### Choosing the strain along [010] under uniaxial stress for a set volume per atom in ReMo3Te4Se4 (Pm)

The question is which strain along [010] under uniaxial stress brings the volume per atom of ReMo3Te4Se4 (Pm) to 23.111 Å³ within 0.007 Å³. It is answered by runs with r2SCAN+rVV10 in VASP. The available settings are limited to -0.5, 0, +0.5 and +1 %.

The first run is at 0 % and gives 23.033 Å³. So far the value is too low. It is known that stretching a crystal usually gives it more volume. This points to +1 % as the next setting. The result is 23.115 Å³. This is within the tolerance of the target. The search ends with two runs in total.